## Search of films with (010) faces that contain oxygen for a wanted electron affinity

The question is which of 9 films with (010) faces that contain oxygen has an electron affinity of 2.180 eV, within 0.100 eV. The electron affinity is calculated with LAK in VASP, one candidate at a time. Before these runs, all structures were relaxed with PBE. Based on earlier calculations, the candidates have the following band gap:

```
candidate     crystal structure                    film  band gap (eV)
TiO2(010)                  Pnma                   9.4 Å          3.464
MgV2O6(010)                C2/m                   5.2 Å          2.911
MgHf2O5(010)               Cmcm                  10.3 Å          3.860
ZrHfO4(010)              P2_1/m                   7.2 Å          4.148
SnO2(010)                     –  12 Å, O at the surface          1.465
HfTiO4(010)              P2_1/m                   7.3 Å          4.017
SiGeO4(010)                Cmmm                  15.5 Å          2.758
MgSn2O3(010)             P2_1/m                   4.0 Å          2.826
Ta2O5(010)                 Cmmm                  19.7 Å          1.528
```

Going by earlier results for films with (010) faces that contain oxygen, those with a larger band gap mostly have a smaller electron affinity. This guides which one to try.

For SiGeO4(010), the first candidate, the calculation gives 5.313 eV. With the last result too high, ZrHfO4(010) follows (band gap 4.148 eV, which is larger), and it gives 2.180 eV. It falls within the tolerance, so the crystal has been found.